The question was which pressure brings the lattice parameter c of SrTiAl2O6 (R32) to 12.856 Å, give or take 0.010 Å. I answered it with PBEsol runs in VASP 6.6.1. The calculations can only be done at 0, 1.5, 3 and 6 GPa, so those are the values to pick from.

The first run, at 0 GPa, gave 12.909 Å. So far the value is too high. Since pressure usually shortens the lattice parameters, the next setting should be 1.5 GPa. It gives 12.855 Å. This lies within the tolerance of the target. The search took two runs.